To see where the mean nearest-neighbour distance of Fe (bcc) comes to 2.4503 Å within 0.0020 Å, I varied the biaxial strain in the (001) plane and calculated each case with PBE in GPAW 26.7.0. Runs are possible only at -3, -1.5, 0, +1.5 and +3 %.

My first run, at 0 %, gave 2.4597 Å. The last result was too high, and since stretching a crystal usually moves its atoms apart, -3 % was the sensible next setting. That run gave 2.4430 Å. The last two runs, joined by a straight line, point to about -1.7 %. I went with -1.5 %, the closest I could do, which gave 2.4491 Å. This is close enough to 2.4503 Å, and the search ended with that run.